Exercise: which of 17 crystals that contain silver has a minimum direct gap of 1.80 eV, within 0.10 eV? The minimum direct gap is calculated one candidate at a time with HSE06 in the unnamed code. The crystal structures were relaxed beforehand with PBEsol.

For all candidates, the mean atomic mass is available beforehand:

```
candidate	structure	mean atomic mass (u)
Li3Ag5O4	C2/m	52
KNa2AgO2	I4mm	37
CoAgO2	R-3m	50
AgAuO	Cmme	107
Sc2AgAuO4	P-6m2	57
Ba2Ag2AsP	P-6m2	99
Y2AgAuO4	P-6m2	68
CuAgI2	P3m1	106
Ba2Ag2SbP	P-6m2	107
NaAgSe	P4/nmm	70
Na3LiAgBr2Cl3	Imm2	45
In2CuAgS4	I-4	66
Ag2O	Pn-3m	77
Sc2Ag2TeSe3	Fmm2	84
AgH2N	I-4	31
Ag2SeC2SN2	Pm	47
CsAg3S2	C2/m	87
```

In earlier results for crystals that contain silver, crystals with a higher mean atomic mass mostly have a smaller minimum direct gap. This rule, which applies to crystals that contain silver, directs the search. The first run concerns Y2AgAuO4 and gives 3.63 eV. The value exceeds the target, so the choice moves to a higher mean atomic mass. CuAgI2 (106 u) gives 2.50 eV. This result is too high. A crystal with a higher mean atomic mass is tried next. That is AgAuO, with a mean atomic mass of 107 u. It gives 1.85 eV. Since this agrees with the target 1.80 eV, the crystal sought has been found.